This search looks for the biaxial strain in the (0001) plane that gives TiWN (P31m) a mean nearest-neighbour distance of 2.0903 Å. The tolerance is 0.0020 Å. Each run uses PBE in VASP. Settings are fixed in advance. They are -2.4, -1.2, 0, +1.2 and +2.4 %, and runs are possible at these only.

First run: at 0 %, the value is 2.0815 Å.
The value so far is too low. It is known that stretching a crystal usually moves its atoms apart. The next setting is therefore +2.4 %. It gives 2.1008 Å.
A linear estimate from the last two runs points to about +1.1 %. The closest setting that can be used is +1.2 %. The result there is 2.0907 Å.
This is within the tolerance. The search ends.